### Finding the pressure at which AlCuTe2 (P3m1) reaches a set density

For AlCuTe2 (P3m1), the pressure is sought that brings the density to 5.64 g/cm³, within 0.02 g/cm³, using r2SCAN+D3(BJ) calculations in GPAW. Calculations are available only at 0, 2, 4 and 6 GPa.

At 0 GPa, the first run yields 5.30 g/cm³. It is known that pressure raises the density. The value so far is too low, so the search continues with 4 GPa, which yields 5.64 g/cm³. At 4 GPa, the value of 5.64 g/cm³ meets the target of 5.64 g/cm³. The search took two runs.